The aim of this search is a density of 5.8 g/cm³ within 0.3 g/cm³ among 12 crystals that contain vanadium. The density of each candidate was calculated individually with PBEsol in VASP 6.6.1. Each candidate's mean atomic mass is known in advance, as shown in the table below.

| candidate | structure | mean atomic mass (u) |
|---|---|---|
| VPt4Ge | P-6m2 | 150.6 |
| V2SiSnO8 | Imm2 | 31.4 |
| CaVSi | P4/nmm | 39.7 |
| VBi2SbO8 | I-4 | 59.9 |
| VAgTe2 | R-3m | 103.5 |
| Rb2VAsP | Immm | 65.6 |
| V2Cd2O7 | Fd-3m | 39.9 |
| ZrHfV4 | F-43m | 78.9 |
| HfVCN | P3m1 | 63.9 |
| Li2TaVSe6 | R3 | 72.0 |
| V2GaC | R-3m | 45.9 |
| Ti2VSi | P4/mmm | 43.7 |

For crystals that contain vanadium, earlier calculations show that the density mostly rises with the mean atomic mass: a higher mean atomic mass usually comes with a higher density. This guided my choice.

The density of HfVCN, the first candidate, is 10.5 g/cm³. To bring the result down, I turned to CaVSi, which has a lower mean atomic mass of 39.7 u. Its result is 3.3 g/cm³. A linear estimate from the last two points gives a mean atomic mass of about 48.1 u, so I chose V2GaC, whose mean atomic mass of 45.9 u is the nearest among the remaining candidates. This gives 6.5 g/cm³. Since the result exceeds the target, the next candidate has a lower mean atomic mass. I took V2Cd2O7 (39.9 u) and obtained 6.0 g/cm³. That is within the tolerance of the target, and I stopped the search at this crystal.